Using PBEsol in VASP, we will search for the biaxial strain in the (111) plane at which the minimum direct gap of MgS (rock salt) comes to 3.541 eV, allowing a deviation of 0.020 eV. Keep in mind that runs can only be done at the following settings: 0, +0.75, +1.5 and +2.25 %.

Our first try is at 0 %, and it gives 3.706 eV. Because we started at an extreme setting and the result was too high, there is only one direction left to go. Next comes +0.75 %, which gives 3.548 eV. Since this lies within the tolerance, no further runs are needed.